We search 12 crystals with the Heusler structure for a minimum optical phonon frequency of 43.78 cm⁻¹, with a tolerance of 5.00 cm⁻¹. Candidates are calculated one by one using PBE in VASP 6.6.1. Known values of the volume per atom from earlier calculations are given for all candidates in the table below.

<table>
<tr><th>candidate</th><th>volume per atom (Å³)</th></tr>
<tr><td>Ti2MnOs</td><td>14.11</td></tr>
<tr><td>LiAg2Pb</td><td>20.34</td></tr>
<tr><td>Sc2ZnPt</td><td>18.29</td></tr>
<tr><td>Ba2AgSb</td><td>36.38</td></tr>
<tr><td>MgInPd2</td><td>17.10</td></tr>
<tr><td>Ni2ReSn</td><td>14.19</td></tr>
<tr><td>TiRe2Mo</td><td>15.24</td></tr>
<tr><td>ScAuPb2</td><td>24.68</td></tr>
<tr><td>Zr2HfZn</td><td>20.42</td></tr>
<tr><td>Zn2AgAu</td><td>16.10</td></tr>
<tr><td>RbKAu2</td><td>34.79</td></tr>
<tr><td>YInAu2</td><td>21.46</td></tr>
</table>

For crystals with the Heusler structure, earlier results link a larger volume per atom to a lower minimum optical phonon frequency in most cases. The choice of candidates follows this rule.

The first candidate is Ni2ReSn. Its minimum optical phonon frequency comes out as 117.71 cm⁻¹. The value is too high. ScAuPb2, with a larger volume per atom of 24.68 Å³, comes next and gives 42.99 cm⁻¹. The result matches the target of 43.78 cm⁻¹, so this is the crystal sought. The search ends after two runs.